Selection of a crystal by elastic constant C13 from crystals of space group R3 that contain phosphorus

The aim is to find, among 14 crystals of space group R3 that contain phosphorus, one with an elastic constant C13 of 39.6 GPa, within 2.0 GPa. Candidates are calculated one after the other with MACE-MPA-0 in MACE 0.3.16.

Previous calculations provide the following formation energy for the candidates.

```
candidate       formation energy (eV/atom)
Ti3CuAgP6TeO24                       -2.33
In8AsP7                              -0.09
Pt4SbP7                              -0.58
Li2BiPO6                             -1.74
Ti3Ag2P6TeO24                        -2.35
SnSbPS6                              -0.08
AlGa4InP6                            -0.41
Al8AsP7                              -0.44
Ni4P3S5                              -0.34
GaIn6P7                              -0.25
Ga5SbAs4P2                           -0.24
In6SbAs4P                            -0.22
Ga5InAs4P2                           -0.34
InSnPS6                              -0.16
```

Among crystals of space group R3 that contain phosphorus, a higher formation energy has mostly gone with a lower elastic constant C13 in earlier results. The search uses this as a guide.

First, SnSbPS6 is calculated. Result: 22.9 GPa.

Since the value is below the target, the search moves to a lower formation energy. Pt4SbP7, at -0.58 eV/atom, yields 114.5 GPa.

Linear estimate from the last two results: a formation energy of about -0.17 eV/atom. The closest remaining candidate is InSnPS6, at -0.16 eV/atom. Result: 23.5 GPa.

Fitting a straight line to the last two points places the target near a formation energy of -0.23 eV/atom. Ga5SbAs4P2, with -0.24 eV/atom, is nearest among those left and yields 37.7 GPa.

The search ends with this crystal.